**Finding the biaxial strain in the (001) plane at which Fe3PdN (Pm-3m) reaches a target volume per atom**

Which biaxial strain in the (001) plane gives Fe3PdN (Pm-3m) a volume per atom of 11.76 Å³, within 0.03 Å³? Runs with PBE in VASP are carried out until this is settled. Calculations can be carried out only at the following settings: -2.4, -1.2, 0, +1.2 and +2.4 %.

Starting at 0 %, the value comes out as 11.49 Å³. Because the current value is too low and stretching a crystal usually gives it more volume, the setting is moved accordingly. The run at +1.2 % gives 11.65 Å³. From the last two runs, a linear estimate gives about +2.0 %. The next run is made at +2.4 %, the setting closest to it, with the result 11.82 Å³. The settings +1.2 % and +2.4 % are neighbours, and the target of 11.76 Å³ lies between their results, but neither result is within the tolerance. The closer of the two is +2.4 %, with 11.82 Å³. A straight line between the two results reaches the target at about +2.0 %.

The following table records each of the preceding runs, arranged in the order in which they were made.

| strain (%) | volume per atom (Å³) |
|---|---|
| 0 | 11.49 |
| 1.2 | 11.65 |
| 2.4 | 11.82 |